# Biaxial strain in the (111) plane required for a given minimum direct gap of ZnS (zinc blende)

For ZnS (zinc blende), the biaxial strain in the (111) plane is varied until the calculated minimum direct gap equals 3.03 eV within 0.01 eV. All runs use G0W0@LDA in ABINIT 10.8.3. All crystal structures had been relaxed with PBE before the present calculations were made. Calculations are available only at the following settings: -2, -1, 0, +1 and +2 %.

At 0 %, the initial run gives 3.15 eV. Since the result exceeds the target and the direction is not yet known, a further run is made at -2 %, giving 3.21 eV. The step proved to be in the wrong direction. A run at +2 %, on the opposite side, yields 2.91 eV. As the runs at 0 % and +2 % bracket the target, +1 % is tried next. It gives 3.03 eV. This meets the tolerance, and the search is complete after four runs.